Target: a mean nearest-neighbour distance of 2.0179 Å ± 0.0020 Å for VC (rock salt). The setting varied is pressure, and each run is an LDA calculation in GPAW 26.7.0. The available settings are limited to 0, 5, 10, 15 and 20 GPa.

Starting at 10 GPa, the value obtained is 2.0264 Å. The current value is too high, and pressure usually brings the atoms closer together. The search therefore continued with 20 GPa, which produced 2.0097 Å.

Drawing a straight line through the last two results puts the target near 15.1 GPa. At 15 GPa, the nearest setting available, the value is 2.0178 Å. That lies close enough to 2.0179 Å, and the search stops after three runs.